Target: an effective hole mass of 0.26 mₑ, within 0.02 mₑ. Candidates: 9 crystals that contain indium. Method: r2SCAN in VASP, one calculation at a time. Earlier calculations give the band gap of each candidate:

```
candidate,structure,band gap (eV)
AlGaIn4N6,P3,0.80
Ga3In2As5,Cm,0.42
AlIn5As2P4,P3m1,0.91
Ga5InAs5P,Cm,0.87
In5AsP4,Cm,0.81
V2GaInO8,P2,1.92
Al2In4SbAs3P2,P1,0.76
YSc6InN8,C2/m,0.80
Y2Sc2InN5,C2/m,1.16
```

Among crystals that contain indium, earlier results link the two properties. When the band gap is larger, the effective hole mass is mostly larger. The choice follows this.

The first candidate is In5AsP4. Its effective hole mass comes out at 0.15 mₑ. Too low. Next comes a crystal with a larger band gap, AlIn5As2P4 (0.91 eV). Result: 0.22 mₑ. Since the result is too low, the next candidate has a larger band gap. This is Y2Sc2InN5, with 1.16 eV. Its result: 0.58 mₑ. The search ends without a match. The results so far and the search rule place the wanted band gap between 0.91 eV and 1.16 eV. No untried candidate has a band gap in that range. The closest result was that of AlIn5As2P4, at 0.22 mₑ.